Search over strain along [100] under uniaxial stress for the volume per atom of BaSr2Ru3O9 (P4/mmm)

The question is which strain along [100] under uniaxial stress brings the volume per atom of BaSr2Ru3O9 (P4/mmm) to 12.815 Å³, within 0.004 Å³. It is answered with MACE-MPA-0 in MACE 0.3.16. Values are available at -3, -2, -1 and 0 %. Other settings have no entries.

We start at 0 %. This gives 12.877 Å³.
So far the result is too high. We know that stretching a crystal usually gives it more volume. This points to −2 %, which gives 12.816 Å³.
The result is within the tolerance, so no further run is needed.